Biaxial strain in the (111) plane needed for a chosen maximum atomic spin moment in Mn3Zn4Cu (Im-3m)

The aim here is to find the biaxial strain in the (111) plane at which Mn3Zn4Cu (Im-3m) has a maximum atomic spin moment of 3.209 μB, to within 0.008 μB. The runs were done with PBE in Quantum ESPRESSO 7.5. Calculations are available only at the following settings: -3, -2, -1 and 0 %.

A first calculation at 0 % yields 3.264 μB.

The first run sat at one end of the available settings and its value came out too high. That leaves only the settings on one side, so the next run uses −2 %, which gives 3.152 μB.

A straight-line estimate through the last two runs lands at about −1.0 %. Since −1 % is the nearest available setting, that was run next, giving 3.209 μB.

That meets the target within the tolerance, which ends the search after three runs.